## Screening antimony-doped crystals by substitution energy

Question: which of 13 antimony-doped crystals has a substitution energy of 1.4 eV, within 0.1 eV? We calculate the substitution energy with rev-vdW-DF2 in Quantum ESPRESSO 7.5, one candidate at a time.

The table lists the change in volume per atom of every candidate, taken from earlier calculations.

```
candidate   crystal structure                      defect  change in volume (%)
TiMoTe2S2               P-6m2  Sb-doped, cell of 24 atoms                 5.593
TaMoTe2S2               P-6m2  Sb-doped, cell of 24 atoms                 5.842
GeSe2               CdI2 type  Sb-doped, cell of 27 atoms                 2.100
Pt3Se5S                    Cm  Sb-doped, cell of 27 atoms                 1.232
TiPbSe2S2                P3m1  Sb-doped, cell of 24 atoms                -0.153
Mo2Te3Se                 P3m1  Sb-doped, cell of 24 atoms                 0.250
Mo4Te3SeS4               P3m1  Sb-doped, cell of 36 atoms                -0.633
WMo3Te4S4                P3m1  Sb-doped, cell of 36 atoms                -0.462
TaMoS4                  P-6m2  Sb-doped, cell of 24 atoms                 2.010
W3MoSe8                 P-6m2  Sb-doped, cell of 36 atoms                 2.747
Sc2Ge2Te5               P-3m1  Sb-doped, cell of 36 atoms                -0.755
TaWTe2Se2                P3m1  Sb-doped, cell of 24 atoms                 0.520
NbMoSe2S2               P-6m2  Sb-doped, cell of 24 atoms                 3.566
```

Among antimony-doped crystals, a larger change in volume per atom has mostly gone with a higher substitution energy in earlier results, so the search uses that.

Sb-doped TaWTe2Se2 first. Its substitution energy is 1.7 eV. Above target. Next is Sb-doped Mo2Te3Se, with a smaller change in volume per atom of 0.250 %. Result: 1.5 eV. This crystal meets the condition, and the search ends here.